## Share of Tl replaced by Ga at which LaMgTl (P-62m) attains the wanted volume per atom

Sought is the share of Tl replaced by Ga at which LaMgTl (P-62m) has a volume per atom of 26.802 Å³, within 0.200 Å³. Calculations with PET-OMat-S in UPET are used. Results can be obtained at 0, 33.3, 66.7 and 100 % and at no intermediate or additional settings.

A first run is made at 100 %, giving 25.673 Å³. A result below the target was obtained at the very first setting, which lay at one end of the range. Only one direction was therefore left open, and 33.3 % was run next, giving 27.784 Å³. A straight line through the last two runs reaches the target at about 64 %. The nearest available setting is 66.7 %, which gives 26.834 Å³. The target of 26.802 Å³ is thus met within the tolerance, and the search is concluded after three runs.